At what biaxial strain in the (001) plane does the volume per atom of HfSiO4 (I4_1/amd) reach 10.59 Å³, to within 0.01 Å³? In this example we answer that question with r2SCAN-L calculations in VASP. We are limited to a fixed set of settings here, namely -1, -0.5, 0, +0.5 and +1 %, so no other values can be chosen.

The first run, at 0 %, gives 10.73 Å³.
At the moment the value is too high. It helps to recall that stretching a crystal usually gives it more volume. Following this, we choose −1 %, and the result is 10.59 Å³.
That falls within the tolerance, and the search is complete.